Aim: find the biaxial strain in the (0001) plane at which AlGa3O6 (R3) has a minimum direct gap of 4.358 eV, within 0.040 eV, using HSE06@PBE in GPAW. The geometries used here were relaxed with PBE beforehand. Calculations can be done at -2, -1, 0, +1 and +2 % and at no other settings.

The search starts at 0 %, which gives 4.849 eV. This is above the target. With a single run the direction is unclear, so −2 % is tried next: 5.123 eV. Turning to the other side, a run at +1 % gives 4.605 eV. From the last two runs, a straight line points to about +2.4 %. Running at the nearest setting, +2 %, gives 4.338 eV. With this result inside the tolerance, the search is complete.